Question: at what biaxial strain in the (0001) plane is the volume per atom of AlBO3 (R-3c) equal to 8.12 Å³, within 0.03 Å³? Method: PBEsol calculations with Quantum ESPRESSO 7.5. Only the settings -3, -1.5, 0, +1.5 and +3 % are available for runs.

We start at 0 % and get 7.97 Å³.

So far the result is too low. We know that stretching a crystal usually gives it more volume, so we move to +1.5 % and get 8.14 Å³.

That is close enough to the target of 8.12 Å³, and we are done after two runs.

An interpolation between the runs puts exactly 8.12 Å³ at about +1.32 %.